Here we search among 11 sulfur-doped crystals that contain fluorine for a gap between filled and empty levels of 1.841 eV. A result within 0.070 eV counts as a match. We calculate the candidates one after another with r2SCAN in VASP. The following table gives one value per candidate: its change in volume per atom, as found in earlier calculations.

| candidate | crystal structure | defect | change in volume (%) |
|---|---|---|---|
| SrCuSeF | P4/nmm | S-doped, cell of 32 atoms | -0.91 |
| KIF4 | I4/mcm | S-doped, cell of 24 atoms | -2.72 |
| PbClF | P4/nmm | S-doped, cell of 24 atoms | 0.38 |
| Al2GaF9 | Cmmm | S-doped, cell of 24 atoms | 5.12 |
| Cs2IF | P4/mbm | S-doped, cell of 32 atoms | -1.66 |
| LiHF2 | R-3m | S-doped, cell of 32 atoms | 7.92 |
| SrF2 | fluorite | S-doped, cell of 24 atoms | 6.12 |
| SrBrF | P4/nmm | S-doped, cell of 24 atoms | -0.12 |
| SrClF | P4/nmm | S-doped, cell of 24 atoms | 0.80 |
| LiF | rock salt | S-doped, cell of 54 atoms | 5.30 |
| BaIF | P4/nmm | S-doped, cell of 24 atoms | 3.61 |

Let us use what is already known about sulfur-doped crystals that contain fluorine. For these crystals, earlier results show that a larger change in volume per atom mostly comes with a smaller gap between filled and empty levels, and this helps us decide which candidate to try.

1. Our first choice is S-doped LiF, and the calculation gives 0.000 eV.
2. Too low, so next comes S-doped KIF4 with a smaller change in volume per atom of -2.72 %, giving 2.459 eV.
3. The last two results define a straight line, and that line meets the target at a change in volume per atom of about -0.70 %. Of the remaining candidates, S-doped SrCuSeF, with -0.91 %, is the best match. It gives 1.798 eV.

We can stop here: this crystal meets the target of 1.841 eV.